Sought: one of 10 crystals that contain germanium with a band gap of 4.773 eV, within 0.100 eV. Candidates are calculated one at a time with HSE03 in the unnamed code. All calculations used structures relaxed earlier with PBE. The candidates and their known mean atomic mass are as follows.

```
candidate	structure	mean atomic mass (u)
Cs4TiGeCl12	R-3m	59.86
CdAg2GeSe4	I-42m	89.58
SrGeSe3	R32	79.43
Ge3Sb4	P6_3/m	100.70
Ge3C	Cm	57.48
LiGe2BiO6	P4/mmm	45.72
Ge3PbO8	Cmmm	46.09
ZrGe3O8	P2/m	36.43
GeO2	P3_121	34.88
GeSn3O8	C2/m	46.40
```

Within crystals that contain germanium, earlier results show mean atomic mass and band gap mostly moving in opposite directions, a higher mean atomic mass with a smaller band gap. This guides the search.

1. First candidate: Ge3C. Its band gap comes out as 0.000 eV.
2. The value lies below the target, so GeO2 is chosen for its lower mean atomic mass, 34.88 u. It yields 4.803 eV.

That is close enough to the target, and this crystal is the one looked for.